**Screening crystals of space group R3 that contain oxygen for a target band gap**

The question was which of 14 crystals of space group R3 that contain oxygen had a band gap of 2.206 eV, within 0.100 eV. The band gap was calculated for one candidate at a time with PBEsol in FLEUR MaX-R8.1. Before these calculations, all structures had been relaxed with r2SCAN. For all candidates, the mean atomic mass was known beforehand:

\begin{tabular}{lr}
\hline
candidate & mean atomic mass (u) \\
\hline
ScIn3O6 & 48.5 \\
Ti2FeNiO6 & 30.6 \\
CdBiO3 & 73.9 \\
ZnCdSn2O6 & 51.1 \\
Al3In3WO12 & 42.2 \\
YIn3O6 & 52.9 \\
Li2ZrTeO6 & 32.9 \\
Sc2AlInO6 & 32.8 \\
Li2HfTeO6 & 41.6 \\
AlGa3O6 & 33.2 \\
YSc2InO6 & 39.0 \\
MgTi2ZnO6 & 28.1 \\
Sc3GaO6 & 30.1 \\
Cd2BiSbO6 & 65.2 \\
\hline
\end{tabular}

In earlier results for crystals of space group R3 that contain oxygen, those with a higher mean atomic mass tended to have a smaller band gap. Candidates were chosen with this in mind.

1. The search began with MgTi2ZnO6, which gave 3.226 eV.
2. The result was too high, so a crystal with a higher mean atomic mass was taken next: YSc2InO6, whose mean atomic mass is 39.0 u. It gave 3.631 eV.
3. The value for YSc2InO6 ran against the rule of thumb. The mean atomic mass was therefore not the only factor. Since the value exceeded the target, the next candidate was YIn3O6, with a higher mean atomic mass of 52.9 u. Its result was 1.953 eV.
4. Taking a linear estimate through the two latest results, the target corresponded to a mean atomic mass of about 50.8 u. ZnCdSn2O6 came nearest with 51.1 u and gave 1.241 eV.
5. Contrary to the rule of thumb, ZnCdSn2O6 gave a value further from the target. The mean atomic mass alone did not decide the outcome. A candidate with a lower mean atomic mass was needed because the result was too low. Li2HfTeO6, with 41.6 u, gave 3.357 eV.
6. A linear estimate from the last two results placed the target near a mean atomic mass of 46.8 u. The closest candidate left was ScIn3O6, with 48.5 u, which gave 2.139 eV.

This was the crystal sought, and the search ended after six runs.